# Crystals of three elements with a prescribed band gap

This entry seeks, among 13 crystals of three elements, one with a band gap of 1.59 eV, within 0.10 eV. The band gap is calculated for one candidate at a time with r2SCAN in GPAW 26.7.0. All structures were first relaxed with PBEsol. The mean atomic mass of each candidate is already known:

```
candidate                  mean atomic mass (u)
Mn3Hg2O8 (C2/m)                            53.4
YTaS4 (P-4m2)                              66.3
ScIn3N4 (Pm-3m)                            55.7
In3AgAu2 (P3m1)                           141.0
CsPbI3 (cubic perovskite)                 144.2
WPbO4 (I4_1/a)                             75.8
TiAu4S4 (I-42m)                           107.1
Mn2Au3Ir3 (P-4m2)                         159.7
W2MoSi6 (C222)                             70.2
Ta2AlGa (Pmmm)                            114.7
NbAlO4 (P-4m2)                             30.6
NaYS2 (R-3m)                               44.0
WMoC (R3m)                                 97.3
```

For crystals of three elements, earlier results show that the band gap is mostly smaller where the mean atomic mass is higher. This rule guides which candidate comes next.

The first candidate is TiAu4S4, with a band gap of 0.23 eV.

With the result too low, YTaS4 is chosen for its lower mean atomic mass of 66.3 u. It returns 0.00 eV.

The rule of thumb fails for YTaS4, whose result moved away from the target. The search continues with this in mind, as mean atomic mass is not all that matters. Since the result falls short of the target, NbAlO4 follows, its mean atomic mass being lower at 30.6 u. The result is 2.67 eV.

From a linear estimate the target lies near a mean atomic mass of 45.0 u. Among the candidates left, NaYS2 at 44.0 u is closest. It returns 2.68 eV.

Contrary to the rule of thumb, NaYS2 lands further from the target. Other factors besides mean atomic mass play a part. With the result too high, ScIn3N4 is chosen for its higher mean atomic mass of 55.7 u. It returns 0.66 eV.

The last two points, taken on a straight line, suggest a mean atomic mass of about 50.3 u. The best remaining match is Mn3Hg2O8, with 53.4 u, and its result is 1.54 eV.

With 1.54 eV, Mn3Hg2O8 meets the target of 1.59 eV. The search took six runs.